**Cu3AsSe3S (R3m): finding the pressure that gives the wanted lattice parameter a**

For Cu3AsSe3S (R3m), at which pressure does the lattice parameter a come to 7.660 Å within 0.006 Å? This is settled by r2SCAN calculations in the unnamed code. Only 0, 1, 2 and 4 GPa are on offer as run settings.

We begin at 2 GPa, which gives 7.715 Å.

Because pressure usually shortens the lattice parameters, and the current value is too high, 4 GPa is the setting to try next. It gives 7.662 Å.

Inside the tolerance, so no further runs are needed. Two runs in all.